To find the share of N replaced by P at which AlN (zinc blende) has a mean nearest-neighbour distance of 2.362 Å (within 0.020 Å), I ran PBEsol calculations in Quantum ESPRESSO 7.5. Runs are restricted to the following settings: 0, 25, 50, 75 and 100 %.

The first run is at 25 % and gives 1.992 Å.

The value is below the target. With a single point the direction is unknown, so I tried 75 % next, which gives 2.121 Å.

The last step went the right way but not far enough, so the next run is at 100 %, further along. It gives 2.367 Å.

The value is acceptably close to 2.362 Å, so no further runs are needed.